### Adjusting the strain along [1-100] under uniaxial stress to obtain the required uniaxial stress in InAgO2 (R-3m)

For InAgO2 (R-3m), the strain along [1-100] under uniaxial stress is sought at which the uniaxial stress equals -1.9 GPa within 0.3 GPa. The search uses HSE06 as implemented in the unnamed code. Runs may be carried out at -2.4, -1.2, +1.2 and +2.4 %, and at no other settings.

Starting at +2.4 % yields 3.4 GPa. It is known that more stretching needs more tensile stress. With the present value too high, the search therefore moves to +1.2 %, which returns 1.7 GPa.

Fitting a straight line to the last two results puts the target at roughly -1.3 %. The closest setting that can be used is -1.2 %, and it gives -1.8 GPa. That lies within tolerance of the target of -1.9 GPa, and the search stops after three runs.